Which of 13 crystals of space group P4/mmm has a maximum zone-centre phonon frequency without LO shift of 733 cm⁻¹, within 20 cm⁻¹? The maximum zone-centre phonon frequency without LO shift is calculated for one candidate at a time with PBEsol in the unnamed plane-wave code. The following values of mean nearest-neighbour distance come from earlier calculations on the candidates.

| candidate | mean nearest-neighbour distance (Å) |
|---|---|
| Mg2HfTiO6 | 2.10 |
| TaCuIr2 | 2.68 |
| TiNbC2 | 2.18 |
| Ir5Si3Ge2 | 2.57 |
| TaRu3Si2 | 2.53 |
| K3Ta2NbSe9 | 2.73 |
| Ti2SnPbO6 | 2.11 |
| ScHfCu2 | 2.76 |
| Ta2Al5Ag | 2.75 |
| VCrCN | 2.02 |
| Ba2NaTlI6 | 3.55 |
| Al4Ni3Ru | 2.50 |
| CoMoSi4 | 2.39 |

For crystals of space group P4/mmm, earlier results suggest that the maximum zone-centre phonon frequency without LO shift is mostly lower where the mean nearest-neighbour distance is larger. The choice of candidates follows this trend.

Starting with CoMoSi4, the maximum zone-centre phonon frequency without LO shift comes out at 518 cm⁻¹. Since the value is too low, the search turns to a smaller mean nearest-neighbour distance, choosing Mg2HfTiO6 (2.10 Å). It gives 903 cm⁻¹. By a linear estimate from the last two results, the target lies near a mean nearest-neighbour distance of 2.23 Å. The closest remaining candidate is TiNbC2 (2.18 Å), which gives 622 cm⁻¹. Too low, so Ti2SnPbO6 is tried next, with a smaller mean nearest-neighbour distance of 2.11 Å. Its result is 710 cm⁻¹. The search ended without a match. Judging by the results so far and the rule that guided the search, the wanted crystal should have a mean nearest-neighbour distance between 2.10 Å and 2.11 Å, but none of the untried candidates falls in that range. The closest result was that of Ti2SnPbO6, at 710 cm⁻¹.